Which share of O replaced by H gives SiO2 (rutile) a maximum gap near the Fermi level of 2.19 eV? A deviation of up to 0.20 eV is accepted. The maximum gap near the Fermi level is calculated with PBEsol in VASP 6.6.1. Runs are possible only at 0, 6.25, 12.5 and 25 %.

At 12.5 %, the result is 3.09 eV.

The value is too high. One run cannot tell the direction. We try 6.25 % next and get 3.95 eV.

The linear estimate from the last two runs is about 19.0 %. We take 25 %, the nearest available, and obtain 2.28 eV.

The target is 2.19 eV, and this result lies within the tolerance. We stop here.